The question is which of 11 crystals that contain iron has a Debye temperature of 477.3 K, within 8.0 K. The Debye temperature is calculated with MACE-MPA-0 in MACE, for one candidate at a time. The table below lists the mean atomic mass of each candidate. These values are already known.

<table>
<tr><th>candidate</th><th>structure</th><th>mean atomic mass (u)</th></tr>
<tr><td>FeCo2Pd3</td><td>Pmm2</td><td>82</td></tr>
<tr><td>Fe5CuSe6</td><td>R-3</td><td>68</td></tr>
<tr><td>MnFeNiCu</td><td>Pmmm</td><td>58</td></tr>
<tr><td>NbFeCoSi</td><td>F-43m</td><td>59</td></tr>
<tr><td>Zr2FeCuO6</td><td>R3</td><td>40</td></tr>
<tr><td>Fe2SiGe</td><td>P-6m2</td><td>53</td></tr>
<tr><td>FeNi2Pd</td><td>I4/mmm</td><td>70</td></tr>
<tr><td>Cr2Fe2C</td><td>P4/mmm</td><td>46</td></tr>
<tr><td>V6FeGe</td><td>Pm-3</td><td>54</td></tr>
<tr><td>MnFePt2</td><td>Pmmm</td><td>125</td></tr>
<tr><td>Fe4NiPtIr2</td><td>C2/m</td><td>108</td></tr>
</table>

Earlier work on crystals that contain iron gives a rule. A higher mean atomic mass mostly means a lower Debye temperature. The search follows this rule.

1. The search starts with Fe2SiGe. It gives 517.0 K.
2. The result is too high. The next candidate is Fe5CuSe6, with a higher mean atomic mass of 68 u. It gives 270.4 K.
3. By a linear estimate, the target needs a mean atomic mass of about 55 u. Among the remaining crystals, V6FeGe is closest (54 u). It gives 481.5 K.

That matches the target. No further crystal needs to be checked.